We sought, among 10 films with (010) faces that contain tin, one with a work function of 4.25 eV, within 0.02 eV. The work function was calculated for one candidate at a time, using r2SCAN in the unnamed code.

As a starting point, the following table gives the mean nearest-neighbour distance of each candidate from earlier calculations.

| candidate | crystal structure | film | mean nearest-neighbour distance (Å) |
|---|---|---|---|
| In4AuPdSn4(010) | – | 12 Å, In at the surface | 2.807 |
| Ni3Sn3Bi(010) | Cm | 8.2 Å | 2.566 |
| Cu3AuSn4(010) | C2/m | 10.7 Å | 2.590 |
| AuSn4(010) | Ccce | 5.9 Å | 2.829 |
| Nb2VSn(010) | Ama2 | 7.3 Å | 2.562 |
| Ni3Ag2Sn2(010) | Cm | 8.0 Å | 2.500 |
| CuSn4(010) | Ccce | 6.0 Å | 2.727 |
| VSn2(010) | Fddd | 7.1 Å | 2.674 |
| Ni8Si2GeSn(010) | – | 10 Å, Sn at the surface | 2.321 |
| InSn(010) | Cmme | 4.6 Å | 3.104 |

Earlier results for films with (010) faces that contain tin show that those with a larger mean nearest-neighbour distance mostly have a smaller work function, and this trend guided the choice of candidates. For Ni3Ag2Sn2(010), the first candidate, the calculated work function is 4.51 eV. Next, CuSn4(010) was chosen for its larger mean nearest-neighbour distance of 2.727 Å, since the previous value was too high. It yields 3.91 eV. From the last two results, a straight line meets the target at a mean nearest-neighbour distance of roughly 2.598 Å. Among those left, Cu3AuSn4(010) is nearest with 2.590 Å, and its result is 4.41 eV. Assuming a linear relation between the last two points, the target corresponds to a mean nearest-neighbour distance of roughly 2.634 Å. Among the candidates left, VSn2(010) is closest at 2.674 Å, and it yields 4.18 eV. With the results in hand and the search rule applied, the wanted crystal is expected to have a mean nearest-neighbour distance between 2.590 Å and 2.674 Å. Among the candidates not yet tried, none lies in that range, and the search therefore ends here. The closest value was found for VSn2(010), namely 4.18 eV.